Using PBE in the unnamed code, we calculate the ionisation energy of ZnHg2SeS2 (P3m1) at several settings of the thickness of a film with (11-20) faces, looking for the one that gives 5.683 eV within 0.007 eV. Runs are available at 4.2, 6.2, 8.3 and 10.4 Å and at no other settings.

A first calculation at 4.2 Å yields 5.741 eV.
The value from the first run, made at the end of the range, is too high. The remaining settings all lie on one side, so 8.3 Å comes next. It yields 5.666 eV.
The runs at 4.2 Å and 8.3 Å fall on either side of the target. We therefore try 6.2 Å, which lies between them, and get 5.683 eV.
This result is close enough to the target, so the search stops after three runs.